### Which of the crystals that contain aluminium reaches the wanted longitudinal speed of sound

Which of 9 crystals that contain aluminium has a longitudinal speed of sound of 6.1 km/s, within 0.2 km/s? The candidates were calculated one at a time with PBE in VASP to answer this.

Earlier calculations give the mean nearest-neighbour distance of every candidate, and these values are collected in the following table.

```
candidate    structure  mean nearest-neighbour distance (Å)
AlGaIn2As4       P-4m2                                2.547
Al2InAs3          P3m1                                2.507
AlInBiAs          Pmm2                                2.647
Al3InSb2As2       Pmm2                                2.584
GaAlN2            R-3m                                2.071
AlNi         CsCl type                                2.506
AlBP2            P-4m2                                2.126
Al4GaAsP4           Cm                                2.393
Al5SbAs3P          R3m                                2.473
```

Among crystals that contain aluminium, a larger mean nearest-neighbour distance has mostly gone along with a lower longitudinal speed of sound in earlier results, which served as a guide in this search.

The search begins with GaAlN2, which gives a longitudinal speed of sound of 8.9 km/s. To bring the value down, the search moves to a larger mean nearest-neighbour distance and takes Al4GaAsP4 (2.393 Å), which gives 6.9 km/s. The two most recent results, joined by a straight line, point to a mean nearest-neighbour distance near 2.522 Å, and Al2InAs3, with 2.507 Å the closest of those left, gives 5.0 km/s. A linear estimate based on the last two results suggests a mean nearest-neighbour distance of about 2.441 Å. The nearest remaining candidate is Al5SbAs3P, at 2.473 Å, with a result of 5.7 km/s. After four runs, the search closes without finding the crystal. The rule that guided it, applied to the values obtained, calls for a mean nearest-neighbour distance from 2.393 Å to 2.473 Å, but no remaining candidate has a mean nearest-neighbour distance in that range. The closest value came from Al5SbAs3P, which gave 5.7 km/s.